At which biaxial strain in the (0001) plane does the minimum direct gap of HfS2 (CdI2 type) come to 2.68 eV, within 0.03 eV? This is determined below with HSE06@PBE in GPAW 26.7.0. The calculations were carried out on structures that had already been relaxed with PBE+D3(BJ). The settings considered here are restricted to -3.6, -2.4, -1.2 and 0 %.

The first run, at -2.4 %, yields 2.60 eV. The result falls short of the target. A second run, at 0 %, is needed to establish the direction, and it gives 2.81 eV. A linear estimate from the last two runs places the target near -1.5 %. The closest setting available is -1.2 %, and it yields 2.74 eV. The results for -2.4 % and -1.2 % lie on either side of 2.68 eV, and no other settings are available between them. Since both miss the tolerance, the search is concluded without success. The closer result, 2.74 eV, belongs to -1.2 %, and a linear estimate places the target near -1.7 %.